# The biaxial strain in the (001) plane that gives YPt3 (Cu3Au type) a chosen maximum zone-centre phonon frequency without LO shift

This entry records a search for the biaxial strain in the (001) plane at which YPt3 (Cu3Au type) attains a maximum zone-centre phonon frequency without LO shift of 202.2 cm⁻¹ to within 0.5 cm⁻¹, using PBEsol in VASP. For this question the available runs cover -1, 0, +1 and +2 % only.

The first run, at -1 %, gives 209.9 cm⁻¹. Too high at the extreme setting, so the next run moves inward. At 0 % the result is 204.2 cm⁻¹. The last step went the right way but not far enough, so the next run is at +1 %, further on, and gives 202.5 cm⁻¹. The value is close enough to the target of 202.2 cm⁻¹, which ends the search after three runs.